Which of 10 crystals of three elements has a minimum direct gap of 1.49 eV, within 0.04 eV? The minimum direct gap was calculated for one candidate at a time with G0W0@PBEsol in VASP 6.6.1. All calculations start from structures relaxed with rVV10.

For every candidate, the mean atomic mass is known beforehand and given below.

```
candidate	mean atomic mass (u)
GeSiC2 (P-6m2)	31.2
AlBN2 (P-6m2)	16.5
Ge2Sb2Te5 (P-3m1)	114.1
GeSnSe2 (Pmn2_1)	87.3
PTeS2 (P1)	55.7
BiTeS2 (C2)	100.2
AlBP2 (P-6m2)	24.9
Ge4Se3S (Pm)	69.9
GeSnC2 (P-6m2)	53.8
GeSnSe2 (Pmc2_1)	87.3
```

The selection is guided by earlier results for crystals of three elements: in these, a higher mean atomic mass mostly goes with a smaller minimum direct gap. A first calculation on GeSnC2 yields 1.88 eV. The value lies above the target. Ge4Se3S, whose mean atomic mass is higher at 69.9 u, is therefore calculated next and gives 1.47 eV. The result falls within the tolerance, so this crystal is the one that was looked for, and the search ends after two runs.